At which thickness of a film with (100) faces does the band gap of GeO2 (rutile) come to 2.230 eV, within 0.030 eV? This is determined here with PBE calculations carried out in GPAW 26.7.0. Before these calculations, the structures were relaxed with a different method, PBEsol. For this question, the available settings are 4.4, 6.6, 8.9 and 11.1 Å. Runs at any setting in between cannot be made.

The search begins at 4.4 Å, where the result is 2.668 eV. The search began at one of the two extreme settings, and the value obtained there was too high. This leaves only the settings on a single side as options, and 8.9 Å was run next. It gave 2.221 eV. This is close enough to the target to end the search, which took two runs in total.